Among 13 films with (110) faces, a crystal with a minimum direct gap of 3.75 eV (tolerance 0.20 eV) was sought. Each candidate was calculated in turn with r2SCAN in GPAW 26.7.0.

Values of mean nearest-neighbour distance for all candidates, taken from previous calculations, were as follows.

<table>
<tr><th>candidate</th><th>crystal structure</th><th>film</th><th>mean nearest-neighbour distance (Å)</th></tr>
<tr><td>LiGaSe2(110)</td><td>I-42d</td><td>4.2 Å</td><td>2.4714</td></tr>
<tr><td>BAs(110)</td><td>zinc blende</td><td>15.2 Å</td><td>2.0504</td></tr>
<tr><td>CsCl(110)</td><td>CsCl type</td><td>8.4 Å</td><td>3.5561</td></tr>
<tr><td>AlSb(110)</td><td>zinc blende</td><td>6.6 Å</td><td>2.6589</td></tr>
<tr><td>GaP(110)</td><td>zinc blende</td><td>9.7 Å</td><td>2.3507</td></tr>
<tr><td>Ga2GeS(110)</td><td>I-42d</td><td>4.0 Å</td><td>2.3669</td></tr>
<tr><td>YN(110)</td><td>rock salt</td><td>6.9 Å</td><td>2.2267</td></tr>
<tr><td>LiCl(110)</td><td>rock salt</td><td>9.0 Å</td><td>2.4594</td></tr>
<tr><td>CaSe(110)</td><td>rock salt</td><td>10.4 Å</td><td>2.9010</td></tr>
<tr><td>NaI(110)</td><td>rock salt</td><td>6.8 Å</td><td>3.1724</td></tr>
<tr><td>Al7As5N2(110)</td><td>–</td><td>14 Å, N at the surface</td><td>2.2338</td></tr>
<tr><td>NaBr(110)</td><td>rock salt</td><td>4.2 Å</td><td>2.8019</td></tr>
<tr><td>LiMgAs(110)</td><td>half-Heusler</td><td>11.0 Å</td><td>2.6226</td></tr>
</table>

For films with (110) faces, earlier results indicated that the minimum direct gap was mostly larger where the mean nearest-neighbour distance was larger. The search made use of this. The initial candidate, LiGaSe2(110), yielded a minimum direct gap of 3.13 eV. Since the value fell short of the target, LiMgAs(110) was chosen for its larger mean nearest-neighbour distance of 2.6226 Å. The result was 1.87 eV. LiMgAs(110) did not follow the rule of thumb: its result moved away from the target. The mean nearest-neighbour distance alone was therefore not decisive, and further candidates were calculated. With the result too low, the search moved to a larger mean nearest-neighbour distance: NaI(110) (3.1724 Å), which gave 3.66 eV. The result met the target of 3.75 eV within the tolerance, so this was the crystal being sought.